## Tuning of the volume per atom of SrScCu10 (P6/mmm) by pressure

Sought is the pressure at which SrScCu10 (P6/mmm) has a volume per atom of 13.45 Å³, within 0.09 Å³. Calculations with PBE in VASP 6.6.1 are used. Only 0, 4, 8 and 16 GPa are supported as settings for new runs.

Starting at 0 GPa, the result is 15.22 Å³. It is known that pressure lowers the volume per atom. With the current value too high, 8 GPa was therefore chosen next, and 14.18 Å³ was obtained.

The linear estimate based on the last two runs is 13.6 GPa. Taking the nearest available setting, 16 GPa, yields 13.44 Å³. This result lies within the tolerance of the target value, so no further runs were made.

For reference, the runs are tabulated below in the order of execution.

| pressure (GPa) | volume per atom (Å³) |
|---|---|
| 0 | 15.22 |
| 8 | 14.18 |
| 16 | 13.44 |